Objective: find the pressure at which the minimum direct gap of BP (zinc blende) reaches 5.15 eV within 0.01 eV. Each run is a PBE0 calculation in Quantum ESPRESSO. The crystal structures were relaxed beforehand with PBEsol. Runs are available only at the following settings: 0, 5, 10 and 20 GPa.

Run 1, at 0 GPa: 5.04 eV.

The first run used a setting at one end of the available range and gave a value below the target. Only settings on one side remain. The next run uses 10 GPa and gives 5.14 eV.

The search is terminated: the tolerance is satisfied after two runs.